A crystal with a chosen volume per atom among crystals of space group I4_1/amd

This search covers 11 crystals of space group I4_1/amd. The target volume per atom is 14.6 Å³, within 0.2 Å³. Candidates are calculated one after the other with PBE+U in VASP 6.6.1. Each candidate's mean atomic mass is already available:

| candidate | mean atomic mass (u) |
|---|---|
| EuCo9Si2 | 61.5 |
| NdVO4 | 43.2 |
| EuAl2NiPt8 | 152.1 |
| Mn2Re2O7 | 54.0 |
| Zn2Co2OF6 | 34.4 |
| EuZn3Sn8 | 108.1 |
| PrVO4 | 42.6 |
| TbVO4 | 45.6 |
| Cr2Hg2OF6 | 57.7 |
| TiFe2O4 | 31.9 |
| EuZn3Ru8 | 96.4 |

Earlier results for crystals of space group I4_1/amd show a trend. Those with a higher mean atomic mass mostly have a larger volume per atom. This guides the choice of candidates.

Start with EuZn3Sn8. The run gives 27.0 Å³. The last result is too high, so the search moves to a lower mean atomic mass. Zn2Co2OF6 (34.4 u) gives 11.7 Å³. A linear estimate places the target near a mean atomic mass of 48.4 u. The next candidate is TbVO4 (45.6 u), the closest of those remaining, with a result of 13.9 Å³. A straight line through the last two results puts the target at a mean atomic mass of about 49.2 u. Of the candidates left, Mn2Re2O7 comes nearest with 54.0 u, and it gives 12.1 Å³. The result for Mn2Re2O7 moved away from the target. This goes against the rule of thumb. So the mean atomic mass is not all that counts. The search goes on. Since the value falls short of the target, we pick Cr2Hg2OF6, with a higher mean atomic mass of 57.7 u. Its result is 14.6 Å³. It matches 14.6 Å³ within the tolerance. The search ends with this crystal.